# Dependence of the volume per atom of OsP2 (Pnnm) on strain along [100] under uniaxial stress

The aim is to find the strain along [100] under uniaxial stress for which OsP2 (Pnnm) has a volume per atom of 14.640 Å³, to within 0.010 Å³. Calculations with LDA, carried out in VASP 6.6.1, serve this purpose. For this purpose, computations are limited to the values -2, -1, 0, +1 and +2 %.

The first run, at 0 %, gives 14.513 Å³.

It is known that stretching a crystal usually gives it more volume. As the value at this stage is too low, the search proceeds to +2 %, which gives 14.639 Å³.

The target is thereby reached within the tolerance, and the search closes after two runs.